# A search of crystals of space group P-6m2 for a chosen maximum zone-centre phonon frequency without LO shift

Calculations with PBEsol in GPAW are used, one candidate at a time, to find which of 13 crystals of space group P-6m2 reaches a maximum zone-centre phonon frequency without LO shift of 231.84 cm⁻¹, allowing 20.00 cm⁻¹.

For each candidate, the table gives the mean atomic mass, which is known in advance.

| candidate | mean atomic mass (u) |
|---|---|
| La2LuScO6 | 59.4 |
| TaNbC2 | 74.5 |
| KPb2PCl2 | 92.6 |
| MgZnO2 | 30.4 |
| InSbS2 | 75.2 |
| Cu2SnBi | 113.7 |
| SrCaO2 | 39.9 |
| CsBa2AsBr2 | 107.0 |
| CsSn2AsBr2 | 100.8 |
| VReB4 | 46.7 |
| Na2AlBC2 | 18.0 |
| NaSn2AsBr2 | 82.5 |
| NbInS2 | 68.0 |

Within crystals of space group P-6m2, previous results suggest that a higher mean atomic mass usually comes with a lower maximum zone-centre phonon frequency without LO shift, so the mean atomic mass serves as a guide.

The search opens with CsBa2AsBr2, for which the result is 158.17 cm⁻¹. That is too low, so a crystal with a lower mean atomic mass is chosen next: CsSn2AsBr2, whose mean atomic mass is 100.8 u. It gives 157.48 cm⁻¹. The rule of thumb fails for CsSn2AsBr2, whose result lies further from the target than before. Evidently the mean atomic mass is not the only factor, and the search proceeds. As the result is too low, the search moves to a lower mean atomic mass and takes KPb2PCl2 (92.6 u), which comes out at 234.07 cm⁻¹. The value is close enough to the target of 231.84 cm⁻¹, so the search ends with this crystal.